Can one of 14 crystals of space group P-6m2 reach an effective electron mass of 0.18 mₑ? A match within 0.02 mₑ counts. We test candidates one after another with r2SCAN, run in the unnamed plane-wave code. For each candidate, the band gap comes from earlier calculations. They are listed here.

```
candidate   band gap (eV)
YGaIn2O6              2.0
YAlN2                 0.8
LaLuO3                2.2
HfGeO4                5.1
ScAlN2                2.2
SnSiO4                3.6
Ca3SiTe               0.4
LaScO3                2.0
HfSiO4                5.3
Sc2AlInO6             3.0
NaBiS2                1.8
YSc2AlO6              4.0
RbPb2AsBr2            0.4
La2HSeSF              2.3
```

The choice follows a trend seen in earlier results for crystals of space group P-6m2. In these crystals, the effective electron mass mostly rises with the band gap. A larger band gap usually means a larger effective electron mass.

YGaIn2O6 comes first. It gives 0.25 mₑ. That is too high. So the next crystal should have a smaller band gap. We pick NaBiS2, with 1.8 eV. It gives 0.28 mₑ. This goes the wrong way. NaBiS2 did not follow the trend, which shows that the band gap alone does not decide. We continue. To bring the value down, we need a smaller band gap. YAlN2 has 0.8 eV and gives 0.17 mₑ. That is close enough to 0.18 mₑ. The search among the crystals ends here.